# Selecting one of the crystals of space group P2/m by its density

Among 15 crystals of space group P2/m, we seek one whose density is 3.8 g/cm³, to within 0.1 g/cm³. Each candidate is calculated in turn with PBE+D3, using CP2K. The table below gives the mean atomic mass of every candidate, which is known beforehand.

```
candidate	mean atomic mass (u)
AlGaCu2O4	36.0
Al5In	41.6
Al5Hg	55.9
LiGaSeS	46.9
BaSrBi4O12	69.6
MgAl5	26.5
GeSn3Se8	88.4
NaGaH4O4	16.1
Al5Cd	41.2
Al5Ag	40.5
GaCuH4O4	20.1
GeSn3S8	57.1
LiGaH4O4	14.5
CaMgCd2Cl8	47.7
BaSrAs4O12	39.8
```

Earlier results for crystals of space group P2/m show that those with a higher mean atomic mass mostly have a higher density as well. This guides the choice of the next candidate.

The search starts at NaGaH4O4, whose calculated density is 2.9 g/cm³.

This is too low, so a crystal with a higher mean atomic mass is taken next: AlGaCu2O4, with a mean atomic mass of 36.0 u. It gives 5.6 g/cm³.

A straight line through the last two results puts the target at a mean atomic mass of about 22.7 u. Of the remaining candidates, GaCuH4O4 comes nearest (20.1 u), and it gives 3.8 g/cm³.

The value is within the tolerance of the target, and this crystal is the one sought.